# Finding the biaxial strain in the (001) plane that gives Ti2Si3Ge (C2) a target density

We ask at which biaxial strain in the (001) plane the density of Ti2Si3Ge (C2) reaches 5.01 g/cm³, within 0.02 g/cm³. We answer this with PET-OMat-S calculations in UPET 0.3.1. Calculations are available only at -4.5, -3, -1.5 and 0 %.

We begin with -4.5 %, which gives 5.14 g/cm³. The current result is too high. It is known that stretching a crystal usually lowers its density. This points to -1.5 %, which yields 4.89 g/cm³. Fitting a straight line to the last two points gives roughly -2.9 %. The nearest setting we can use is -3 %. It returns 5.01 g/cm³. It matches 5.01 g/cm³ within the tolerance. The search ends after three runs.